Selection of a crystal with a given formation energy from crystals of space group Imm2

The question is which of 10 crystals of space group Imm2 has a formation energy of −2.259 eV/atom, within 0.040 eV/atom. The formation energy is calculated for one candidate at a time with PBE in VASP.

For reference, mean nearest-neighbour distance is listed below for all candidates, taken from calculations made earlier.

```
candidate	mean nearest-neighbour distance (Å)
GaIn6As6P	2.63
Be4CdSe4S	2.23
AlW2Mo	2.68
LiInCuS3	2.39
PtSnSe2S2	2.49
ZrTi3	2.93
GaIn2Sb2N	2.32
Si3SnO8	1.80
Ga2InSb3	2.72
HfMoP2	2.51
```

Previous calculations on crystals of space group Imm2 mostly show a higher formation energy for those with a larger mean nearest-neighbour distance. The search was guided accordingly.

The first candidate is PtSnSe2S2, for which −0.372 eV/atom is obtained.

The value lies above the target, and a candidate with a smaller mean nearest-neighbour distance is taken: Si3SnO8 (1.80 Å), which gives −2.260 eV/atom.

The target of −2.259 eV/atom is met within the tolerance, so this crystal is the one that was looked for.